A target ionisation energy among films that contain phosphorus

We seek, among 9 films that contain phosphorus, a crystal whose ionisation energy equals 6.053 eV to within 0.040 eV. Each candidate is computed in turn with HSE06@PBE in GPAW 26.7.0. Before the present calculations, each structure was relaxed with PBEsol. The table below lists the band gap of each candidate, known from earlier calculations.

| candidate | crystal structure | film | band gap (eV) |
|---|---|---|---|
| In3AsP2(100) | I-4m2 | 6.3 Å | 1.04 |
| Al2InP3(11-20) | P3m1 | 4.0 Å | 2.86 |
| AlGa2P3(100) | I-4m2 | 3.9 Å | 2.81 |
| Ag3PS4(100) | Pmn2_1 | 11.3 Å | 2.93 |
| GaPO4(100) | I-4 | 4.9 Å | 4.88 |
| ZnSnP2(110) | I-42d | 6.0 Å | 0.68 |
| Al3In2P5(100) | Imm2 | 8.0 Å | 2.12 |
| Al2GaP2N(010) | – | 12 Å, N at the surface | 1.50 |
| Al2GaP3(010) | Imm2 | 17.4 Å | 1.84 |

Among films that contain phosphorus, a larger band gap has mostly gone with a higher ionisation energy in earlier results. The choice of candidates follows this trend.

The first candidate, AlGa2P3(100), gives an ionisation energy of 6.216 eV. Since the value is too high, Al2GaP3(010) is tried next, having a smaller band gap of 1.84 eV. It yields 6.008 eV. Following a straight line through the last two results points to a band gap of roughly 2.05 eV. The nearest candidate, Al3In2P5(100) with 2.12 eV, gives 6.043 eV. The result matches the target of 6.053 eV, so this crystal is the one sought.